We look for the pressure that brings the density of MnGaNiPt (F-43m) to 11.97 g/cm³, allowing a deviation of 0.04 g/cm³. The runs are PET-OMat-S calculations carried out in UPET. Here the available settings are 0, 4, 8 and 12 GPa, and results exist for no others.

Starting at 0 GPa, the result is 11.45 g/cm³. As the value we have is too low, we use the fact that pressure raises the density to decide where to go next. This points to 4 GPa, for which the calculation gives 11.73 g/cm³. The linear estimate from the last two runs is about 7.4 GPa, so the next run is at the nearest available setting, 8 GPa. It gives 11.99 g/cm³. Since this lies within the tolerance of the target value, we stop here, having made three runs in total.